### Tuning the Debye temperature of AlAs (zinc blende) by share of As replaced by Sb

Runs with MACE-MPA-0 in MACE are used to find the share of As replaced by Sb at which AlAs (zinc blende) reaches a Debye temperature of 325.1 K. A deviation of up to 5.0 K is accepted. We can run at 0, 25, 50, 75 and 100 %. No other settings are possible.

At 75 %, the first run yields 280.6 K. This is too low. One run does not show which way to go. A second run at 50 % gives 299.0 K.

Drawing a straight line through the last two results gives about 15 %. The nearest setting we can use is 25 %. There the value is 322.9 K. The tolerance is met, so the search ends. It took three runs in total.